The search concerns SnPI (Cm): which share of I replaced by Br gives an effective electron mass of 0.33 mₑ, within 0.01 mₑ? It is carried out with rev-vdW-DF2 in CP2K. Prior to these calculations, all structures had been relaxed with PBEsol. Only the settings 25, 50, 75 and 100 % can be used for runs.

A first run at 100 % gives 0.31 mₑ. An extreme setting was used first and produced a result below the target. Only one side of the range is left to search. 50 % gave 0.36 mₑ. A linear estimate from the last two runs puts the target near 80 %. The closest setting available is 75 %, which gives 0.33 mₑ. This is close enough to the target. The search was completed in three runs.

For reference, the runs are tabulated below in the order in which they were made.

| share replaced (%) | electron mass (mₑ) |
|---|---|
| 100 | 0.31 |
| 50 | 0.36 |
| 75 | 0.33 |